Which pressure brings SnPbTeS (R3m) to the wanted volume per atom?

This report tracks a search: we vary the pressure for SnPbTeS (R3m) until its volume per atom reaches 28.711 Å³ within 0.070 Å³, calculating with PBE in the unnamed code. We restrict the search to 0, 0.5, 1 and 2 GPa, since the setup allows runs at these settings only.

We start at 0 GPa and get 30.057 Å³. The last run leaves the value too high. It is known that pressure lowers the volume per atom. Accordingly, the next run takes 0.5 GPa, giving 29.619 Å³. The last two runs define a straight line that meets the target at roughly 1.54 GPa. We take 2 GPa, the nearest available setting, and obtain 28.675 Å³. The result matches 28.711 Å³ within the tolerance, and the search stops after three runs.